# Search among crystals that contain zinc for a specified minimum direct gap

Among 11 crystals that contain zinc, a crystal with a minimum direct gap of 0.88 eV ± 0.03 eV is sought. Candidates are calculated one after another using VASP at the PBE level. For each candidate, the volume per atom has been obtained in earlier calculations. These values are listed here.

```
candidate             volume per atom (Å³)
Zn3HgTe2SeS (Cm)                     27.23
Zn4CdTe4S (Imm2)                     28.69
Y4MgZnSe8 (F-43m)                    27.91
Zn2TeS (P-4m2)                       24.62
CdZnS2 (P6_3mc)                      23.09
Zn6Al3GaO12 (Cm)                     11.08
Zn3Se2S (Imm2)                       22.41
Zn4AlInO7 (P6_3/mmc)                 12.01
MgZn5O6 (R3)                         12.36
Mg2Zn5CdSe8 (R3m)                    25.16
Zn3Cd2Se2S3 (R3m)                    23.83
```

Among crystals that contain zinc, a larger volume per atom has mostly been found together with a smaller minimum direct gap in earlier results, and the search is guided accordingly.

1. A first calculation for CdZnS2 gave a minimum direct gap of 1.29 eV.
2. To bring the value down, the search moved to a larger volume per atom: Zn4CdTe4S, with 28.69 Å³, gave 0.88 eV.

With this result inside the tolerance, the search among the crystals was concluded after two runs.